Sought is the biaxial strain in the (001) plane at which BaTiO3 (I4/m) has a density of 4.81 g/cm³ (within 0.01 g/cm³). Calculations with PET-OMat-S in UPET are used for this. Only the settings -2, -1, 0, +1 and +2 % can be used for the runs.

First, 0 % is tried. This gives 4.87 g/cm³. Because stretching a crystal usually lowers its density, a value that is too high indicates on which side the next setting should lie. The setting +2 % was taken and yielded 4.75 g/cm³.

The linear estimate from the last two runs is about +1.0 %. At +1 %, the closest setting available, 4.81 g/cm³ is obtained. The target of 4.81 g/cm³ is reached within the tolerance. No further settings were tried.